Task: find the pressure that gives NbSiC2 (P6_3mc) a volume per atom of 11.479 Å³, within 0.040 Å³. The answer comes from r2SCAN calculations done in the unnamed code. The search is limited to the settings 0, 4, 8, 12 and 16 GPa, since runs are possible there and nowhere else.

The search starts at 12 GPa. The result is 11.680 Å³. So far the result is too high. It is known that pressure lowers the volume per atom. This points to 16 GPa as the next setting, which gives 11.496 Å³. That meets the target within the tolerance, so the search finishes with two runs.